For Mg2IBr3 (P3m1), the pressure giving a band gap of 3.74 eV within 0.01 eV is sought by calculation (r2SCAN+rVV10, VASP 6.6.1). The calculations can be done at 0, 1, 2 and 3 GPa and at no other settings.

Initial setting 0 GPa. Result: 3.70 eV.

The starting setting was the end of the available range, and its value was too low. The search can move in one direction only. Next: 2 GPa, giving 3.79 eV.

A straight line through the last two runs reaches the target at about 0.9 GPa. Nearest available setting 1 GPa: 3.75 eV.

That meets the target 3.74 eV within tolerance. Search stopped after three runs.

Below is a list of each run from first to last.

| pressure (GPa) | band gap (eV) |
|---|---|
| 0 | 3.70 |
| 2 | 3.79 |
| 1 | 3.75 |